## A crystal with the wanted maximum zone-centre phonon frequency without LO shift among crystals of space group C2/m that contain oxygen

The task here is to pick out, from 10 crystals of space group C2/m that contain oxygen, one with a maximum zone-centre phonon frequency without LO shift of 782 cm⁻¹ to within 10 cm⁻¹. The maximum zone-centre phonon frequency without LO shift is calculated one crystal after another, using SevenNet-0 in SevenNet.

We already have the mean nearest-neighbour distance for all candidates from earlier calculations:

```
candidate   mean nearest-neighbour distance (Å)
InAgO                                    2.1647
ZrSi2GeO8                                1.8355
Ta6O13                                   1.9410
Zr6Al2CO                                 2.4041
Si2GePbO8                                1.8487
Li2AlGaO4                                1.9964
HfTiO4                                   1.9819
Li3Al2GaO6                               1.9846
Pb6S5O                                   2.7970
Ca2ZrRuO6                                2.0906
```

Past results on crystals of space group C2/m that contain oxygen point one way. A larger mean nearest-neighbour distance usually comes with a lower maximum zone-centre phonon frequency without LO shift, and that helps decide what to try.

Starting with InAgO, the calculated maximum zone-centre phonon frequency without LO shift is 487 cm⁻¹. Too low. Going to a smaller mean nearest-neighbour distance, I picked ZrSi2GeO8 (1.8355 Å), which gives 854 cm⁻¹. A straight line through the last two results puts the target at a mean nearest-neighbour distance of about 1.9001 Å. Among the remaining candidates, Ta6O13 comes nearest, at 1.9410 Å. It gives 776 cm⁻¹. With 776 cm⁻¹, Ta6O13 meets the target. The search took three runs in all.